## Finding the share of Se replaced by S that gives ScSbTeSe2 (single layer) a chosen mean nearest-neighbour distance

This entry seeks the share of Se replaced by S at which ScSbTeSe2 (single layer) has a mean nearest-neighbour distance of 2.6958 Å. A deviation of 0.0040 Å is accepted. The runs use PBE in VASP 6.6.1. Each run must use one of the settings 0, 25, 50, 75 and 100 %.

Run one is at 50 %. It gives 2.7071 Å.
The result is too high. A second point is needed to find the direction. At 100 % the value is 2.6880 Å.
By a linear estimate, the target lies near 80 %. The next run uses 75 %, which is nearest. It gives 2.6974 Å.
This value counts as a match for the target of 2.6958 Å. The search ends here.

Every run is listed in the table that follows. The rows keep the order in which the runs were made.

```
share replaced (%),mean nearest-neighbour distance (Å)
50,2.7071
100,2.6880
75,2.6974
```